For ZnO (rock salt), the thickness of a film with (001) faces giving an electron affinity of 4.306 eV within 0.004 eV is located by calculations with PBE in CP2K. All structures were relaxed with PBEsol before these calculations. Calculations are available only at the following settings: 4.3, 8.5, 12.8 and 17.1 Å.

A first calculation at 12.8 Å gives 4.288 eV. The result falls short of the target. To establish the direction, a second run is made at 4.3 Å. It gives 4.349 eV. The target lies between the results at 4.3 Å and 12.8 Å, so the next run is at 8.5 Å, between the two. It gives 4.306 eV. The deviation from the target is within the tolerance. The search therefore ends.